## Looking for the right volume per atom among crystals that contain iron

Here we have 14 crystals that contain iron, and we want the one whose volume per atom is 11.777 Å³, within 0.300 Å³. We'll compute volume per atom candidate by candidate with SevenNet-0 in SevenNet. The table below gives the mean atomic mass for all candidates, known in advance.

```
candidate  structure  mean atomic mass (u)
MnFeBi2O6     P4/mmm                  62.5
FeNi3           Pmmm                  58.0
FeBiS3           R3m                  72.2
FeNi            Fmmm                  57.3
Ca2FeSbO6     P4/mmm                  35.4
MnFeCo9Pt       P3m1                  69.7
FeAs2           Pnnm                  68.6
Fe4Ni3Pt        C2/m                  74.3
FeNi5O6         C2/m                  37.1
VFe2Sn       Heusler                  70.3
Fe2CoNi5        Pmmm                  58.0
FeCo4         I4/mmm                  58.3
Fe2SeI2O        P4mm                  76.7
FePbCO2       P4/mmm                  61.4
```

In crystals that contain iron, the trend from earlier results is that the volume per atom is mostly larger where the mean atomic mass is higher. We'll let that guide the choice.

We begin with FeBiS3 and get a volume per atom of 19.124 Å³.

Since the result is above the target, we pick FeNi with its lower mean atomic mass of 57.3 u. That gives 11.259 Å³.

The linear estimate from the last two results says mean atomic mass should be about 58.3 u. We take FeCo4, with 58.3 u, the closest left, and get 10.802 Å³.

So FeCo4 took us further from the target, even though mean atomic mass said otherwise. Mean atomic mass is only a rough guide, and the search continues. Since the result is below the target, we pick FePbCO2 with its higher mean atomic mass of 61.4 u. That gives 11.870 Å³.

This crystal fits, and the search ends after four runs.